At what pressure does YScAl2O6 (P-3m1) reach a volume per atom of 11.166 Å³, within 0.030 Å³? I worked it out with PBE calculations in Quantum ESPRESSO. Keep in mind that I can only compute at 0, 2.5, 5 and 10 GPa.

My first run was at 5 GPa, which gives 11.023 Å³. So far the value is too low. We know that pressure lowers the volume per atom, so the next setting I tried was 0 GPa. It gave 11.315 Å³.

A straight line through the last two runs reaches the target at about 2.6 GPa. The nearest setting I can use is 2.5 GPa, which gives 11.163 Å³. That falls inside the tolerance, and the search took three runs in total.